**Tuning the electronic permittivity of LiF (rock salt) by share of Li replaced by Na**

Runs with r2SCAN+D4 in the unnamed plane-wave code are used to find the share of Li replaced by Na at which LiF (rock salt) reaches an electronic permittivity of 1.93. A deviation of up to 0.01 is accepted. Calculations can be done for 0, 25, 75 and 100 % and for no other setting.

The first run, at 75 %, gives 1.85.

The value is too low. With one point the direction is unclear. At 25 %, the second run gives 1.93. This is within the tolerance of the target, 1.93. The search ends here, after two runs.